# Setting the minimum direct gap of Si2C3 (I-4m2) by way of the shear strain between [110] and [001]

At which shear strain between [110] and [001] does the minimum direct gap of Si2C3 (I-4m2) reach 2.283 eV, within 0.005 eV? Calculations with GFN1-xTB in tblite should answer this. Keep in mind that runs are restricted to 0, +1.8, +3.6 and +5.4 %.

At 0 %, the result is 2.336 eV. We started at the end of the range, and the result came out too high. That leaves settings on one side only. Next is +1.8 %, which gives 2.319 eV. A straight line through the last two runs reaches the target at about +5.6 %. The nearest available setting is +5.4 %, which gives 2.237 eV. The last two runs, joined by a straight line, point to about +3.4 %. So the next run is at +3.6 %, the nearest setting available, and it gives 2.283 eV. That is within the tolerance, so the search stops here.